Calculations with LDA in SIESTA 5.4.2 are used to determine the shear strain between [100] and [001] at which the mean nearest-neighbour distance of IrRu5WMo (Amm2) equals 2.6438 Å, within 0.0020 Å. Calculations are available only at the following settings: 0, +1.2, +2.4 and +3.6 %.

Starting at +2.4 %, the calculation returns 2.6297 Å. The result falls short of the target. To establish the direction, a second run is made at 0 %. It gives 2.6562 Å.

A linear estimate based on the last two runs points to about +1.1 %, and the nearest available setting, +1.2 %, yields 2.6433 Å. This lies within the tolerance of the target value, and the search ends here.